**Tuning the energy above the undeformed crystal of Mo (bcc) through the biaxial strain in the plane normal to [111]**

The energy above the undeformed crystal of Mo (bcc) should come to 18 meV/atom, within 1 meV/atom. The question is which biaxial strain in the plane normal to [111] achieves this, and r2SCAN calculations in the unnamed plane-wave code settle it. Runs were possible at a fixed set of values, namely -2.5, -2.08, -1.67, -1.25, -0.83 and -0.42 %.

We start at -1.25 %. The result is 6 meV/atom. The value stands too low at this point. Because the energy rises as the crystal is deformed further, the right move is clear. The search goes to -1.67 %. There it finds 12 meV/atom.

The value moved toward the target but did not reach it. The next run, at -2.5 %, goes further. It gives 26 meV/atom. The runs at -2.5 % and -1.67 % bracket the target. A run at -2.08 %, in between, gives 18 meV/atom. This result is close enough to the target of 18 meV/atom. The search is over after four runs.